Which of 13 crystals that contain copper has a mean nearest-neighbour distance of 1.7352 Å, within 0.0300 Å? The mean nearest-neighbour distance is calculated for one candidate at a time with CHGNet 0.3.0 in the chgnet package. As a guide, the mean atomic mass of each candidate, already known, is listed in the following table.

| candidate | structure | mean atomic mass (u) |
|---|---|---|
| SrCuTeF | P4/nmm | 74.44 |
| CuH | wurtzite | 32.28 |
| SrCu2O2 | I4_1/amd | 49.34 |
| NiCu3 | Cu3Au type | 62.33 |
| CuAu | Pmma | 130.26 |
| Al6CoCu4Ir | P2/m | 55.60 |
| In2CuGeO6 | P-6m2 | 46.18 |
| ZnCu2GeS4 | I-42m | 49.17 |
| CuCl | wurtzite | 49.50 |
| BaSrCu6O8 | Immm | 45.89 |
| Cu2GeS3 | Cc | 49.32 |
| PrAl3Cu | I4mm | 57.08 |
| ZrCuSi2 | P4/nmm | 52.73 |

The choice of candidates is guided by a trend seen in earlier results for crystals that contain copper: where the mean atomic mass is higher, the mean nearest-neighbour distance is mostly larger as well. Candidate 1 is PrAl3Cu, giving 2.6134 Å. The result lies above the target, which points to a lower mean atomic mass. The next candidate is CuH, with 32.28 u, and it gives 1.7333 Å. This value satisfies the tolerance, and the search among the crystals stops with this one.